### Finding the biaxial strain in the (111) plane at which AlP (zinc blende) reaches a set density

The task is to find the biaxial strain in the (111) plane at which AlP (zinc blende) has a density of 2.204 g/cm³, within 0.005 g/cm³. The runs use GFN1-xTB in tblite. Results can be obtained for 0, +1, +2 and +3 %, and for no other settings.

Run one is made at +2 % and gives 2.174 g/cm³. Next step: 0 %, chosen because the value is too low and stretching a crystal usually lowers its density. This run gives 2.239 g/cm³.

The straight line through the last two points meets the target near +1.1 %. Next, then, is +1 %, with 2.206 g/cm³. Here the result meets the target of 2.204 g/cm³ within the tolerance, and the search is finished.